# Finding a crystal with a given bulk modulus among crystals of space group P-3m1

In this example we search 12 crystals of space group P-3m1 for a bulk modulus of 35.5 GPa, allowing 0.9 GPa, and we calculate the bulk modulus of one candidate at a time with PBE+D3(BJ) in VASP 6.6.1. From earlier calculations we already know the volume per atom of each candidate, as listed in the following table.

| candidate | volume per atom (Å³) |
|---|---|
| In2SeS | 27.9 |
| ReTeSe | 21.4 |
| ZrHfS4 | 21.6 |
| HfSnTe4 | 30.1 |
| HfSnSe4 | 25.0 |
| Hf2Se3S | 23.5 |
| ZrSnSe4 | 25.0 |
| PtIrO4 | 11.9 |
| In2S3 | 22.5 |
| PtSnS4 | 20.1 |
| Mo2TeSe3 | 20.8 |
| HfSnS4 | 22.0 |

Among crystals of space group P-3m1, a larger volume per atom has mostly gone together with a lower bulk modulus in earlier results. We use this trend to decide which candidate to try next.

Beginning with ReTeSe, we find a bulk modulus of 43.4 GPa.

This is too high, so a crystal with a larger volume per atom is chosen next: HfSnSe4, with a volume per atom of 25.0 Å³. It gives 35.1 GPa.

The result lies close enough to the target of 35.5 GPa, and this crystal is therefore the one sought.